### Finding the thickness of a film with (11-20) faces that gives AlInAs2 (P3m1) a chosen ionisation energy

We look for the thickness of a film with (11-20) faces that brings the ionisation energy of AlInAs2 (P3m1) to 5.56 eV, allowing a tolerance of 0.02 eV. The calculations use PBEsol in VASP. Calculations are available only at 4.1, 6.2, 8.3 and 10.4 Å, so the answer has to be one of these settings.

A first calculation at 10.4 Å yields 5.18 eV. Starting from the end of the range gave a value that was too low. That leaves settings on one side only. With 6.2 Å the result is 5.32 eV. The last step went the right way but not far enough, so we move on to 4.1 Å. It gives 5.55 eV. The result is therefore acceptable and no further runs are needed.